Finding the biaxial strain in the (111) plane for a set mean nearest-neighbour distance in LiZnP (half-Heusler)

This entry finds the biaxial strain in the (111) plane at which the mean nearest-neighbour distance of LiZnP (half-Heusler) reaches 2.4395 Å, within 0.0030 Å. Calculations with PBEsol in VASP supply each value. Only the settings -3, -2, -1 and 0 % are available for this search.

The initial setting is 0 %, and the result is 2.4569 Å. The current value is too high. It is known that stretching a crystal usually moves its atoms apart. This points the search to -2 %, and the run there gives 2.4201 Å. By a linear estimate from the last two runs, the target lies at about -0.9 %. At the nearest setting, -1 %, the result is 2.4383 Å. The search stops at -1 %, which gives 2.4383 Å and so meets the target. It needed three runs.